A crystal of specified Young's modulus from crystals that contain tin

The 13 crystals that contain tin are searched for a Young's modulus of 60.3 GPa, within 5.0 GPa, by calculating one candidate at a time with SevenNet-l3i5 in SevenNet 0.13.0.

For each candidate, the mean nearest-neighbour distance from earlier calculations is as follows.

| candidate | mean nearest-neighbour distance (Å) |
|---|---|
| NiPdSn2 (Pmc2_1) | 2.62 |
| ZrGe3Sn4 (P3m1) | 2.64 |
| Si4SnC5 (R3m) | 1.91 |
| ZrHf2SnO8 (Pm) | 2.07 |
| Cu3Pd3Sn2 (Pmm2) | 2.70 |
| Sr2ZrSnO6 (Pmm2) | 2.20 |
| SnPbTe2 (P4/mmm) | 3.24 |
| Li4SnS3O (Cmc2_1) | 2.16 |
| Si3Ge5Sn2 (I-4m2) | 2.48 |
| Sr2RuSnO6 (C2/m) | 2.13 |
| TiSnPb2O6 (P4mm) | 2.07 |
| CdSnAs2 (P-4m2) | 2.68 |
| CoRu2Sn (Heusler) | 2.67 |

In earlier results for crystals that contain tin, the Young's modulus is mostly lower where the mean nearest-neighbour distance is larger. Candidates are chosen accordingly.

1. First candidate: ZrHf2SnO8, giving 155.5 GPa.
2. To bring the value down, NiPdSn2 with a larger mean nearest-neighbour distance (2.62 Å) is calculated next: 48.0 GPa.
3. Too low, hence a smaller mean nearest-neighbour distance. Si3Ge5Sn2, at 2.48 Å, gives 70.0 GPa.

Search ended without a match after three runs. From the results and the search rule, the wanted crystal should have a mean nearest-neighbour distance between 2.48 Å and 2.62 Å, but no untried candidate falls in that range. Closest result: Si3Ge5Sn2, at 70.0 GPa.